Pressure as a means of setting the volume per atom of Cr2MoCN2 (Amm2)

The aim is to identify the pressure for which Cr2MoCN2 (Amm2) exhibits a volume per atom of 8.87 Å³ within 0.01 Å³. The calculations employ PBE as implemented in the unnamed plane-wave code. Calculations could be carried out only at 0, 2, 4 and 6 GPa.

At 2 GPa, the first result is 8.81 Å³. The current value is too low. As pressure lowers the volume per atom, the appropriate next setting is 0 GPa, for which the calculation returned 8.86 Å³. This falls within the tolerance, and the search is accordingly concluded.